The question is which of 9 crystals of space group P3m1 that contain oxygen has a band gap of 4.182 eV, within 0.080 eV. The band gap is calculated with AM05 in Quantum ESPRESSO 7.5, one candidate at a time.

The following table gives the formation energy of the candidates. These values come from earlier calculations.

```
candidate  formation energy (eV/atom)
La2LuYO6                       −3.405
LaYO3                          −3.416
La2YScO6                       −3.325
LuYO3                          −3.552
TaMoCO                         −0.803
LaScO3                         −3.304
La2YAlO6                       −2.987
LaLuO3                         −3.437
LaAlO3                         −2.697
```

Guide for the search: earlier results for crystals of space group P3m1 that contain oxygen. In these, the band gap is mostly smaller where the formation energy is higher.

The first candidate is LuYO3. Its band gap comes out as 4.385 eV.

The last result is too high. A crystal with a higher formation energy is next. This is LaYO3, with a formation energy of −3.416 eV/atom. It gives 4.061 eV.

The result falls short. The search moves to a lower formation energy. The candidate is LaLuO3, at −3.437 eV/atom. The result is 4.219 eV.

This crystal is the one sought. The search ends after three runs.